Exercise: tuning the minimum direct gap of AlGa3O6 (Cm) through the strain along [010] under uniaxial stress

The minimum direct gap of AlGa3O6 (Cm) depends on the strain along [010] under uniaxial stress. We look for the strain along [010] under uniaxial stress at which it equals 2.704 eV, within 0.008 eV. All runs use PBEsol in VASP 6.6.1. The calculations are limited to the settings -2, -1, 0, +1 and +2 %.

Step 1: run at 0 %. The value is 2.681 eV. The result is below the target. To learn which way the value moves, we run at -1 %. This gives 2.720 eV. No available setting meets the tolerance. The target 2.704 eV falls between the results for -1 % and 0 %, which are neighbours. We report -1 % as the closest, giving 2.720 eV. Linear interpolation puts the target near -0.6 %.